Finding the share of Ta replaced by Nb at which TaRuSb (half-Heusler) reaches a target linear thermal expansion coefficient at 300 K

Here the share of Ta replaced by Nb is varied until the linear thermal expansion coefficient at 300 K of TaRuSb (half-Heusler) comes to 4.53 ×10⁻⁶/K, allowing 0.10 ×10⁻⁶/K either way. Each run is a PET-OMAD-S calculation in UPET 0.3.1. The set of settings is fixed at 0, 25, 50, 75 and 100 %, and runs outside that set are not possible.

The first run, at 75 %, gives 6.25 ×10⁻⁶/K.

Too high so far. To see which way the value moves, a second run at 100 % is needed, and it gives 6.80 ×10⁻⁶/K.

That moved away from the target, so I went to the other side, to 50 %, which gives 5.65 ×10⁻⁶/K.

A linear estimate based on the last two runs suggests 1 %. The closest setting is 0 %, and the calculation there gives 4.56 ×10⁻⁶/K.

This result is close enough to 4.53 ×10⁻⁶/K, and the search ends after four runs.